# A crystal with a chosen mean nearest-neighbour distance among crystals of space group Cm

There are 14 crystals of space group Cm to choose from. We want one with a mean nearest-neighbour distance of 2.368 Å, give or take 0.030 Å. We calculate one candidate at a time with PBE in VASP 6.6.1. The following table lists the mean atomic mass of the candidates, which is already known.

| candidate | mean atomic mass (u) |
|---|---|
| Hf4SN4O | 82 |
| ScAl3Ga2N6 | 29 |
| Tl3Se2SN | 117 |
| B4AsN3 | 20 |
| HfTa2Nb4N7 | 72 |
| Hf3NbC2N2 | 85 |
| GaIn2SbN4 | 60 |
| LuScIn2N4 | 63 |
| ScAlGaInN4 | 39 |
| In2Cd3SiO8 | 52 |
| ScInSe3 | 79 |
| Zr2Si2SO7 | 32 |
| Al5InAs6 | 58 |
| SiGe3Sn2 | 81 |

Earlier results for crystals of space group Cm show a trend. Those with a higher mean atomic mass mostly have a larger mean nearest-neighbour distance. I used this to choose the next candidate.

First we calculate GaIn2SbN4. It gives 2.072 Å.

Since the result is too low, we look for a higher mean atomic mass. Hf3NbC2N2 has 85 u. Its result is 2.249 Å.

This is too low. So we pick a crystal with a higher mean atomic mass: Tl3Se2SN, with 117 u. It gives 2.356 Å.

That matches the target of 2.368 Å within the tolerance. The search ends with this crystal.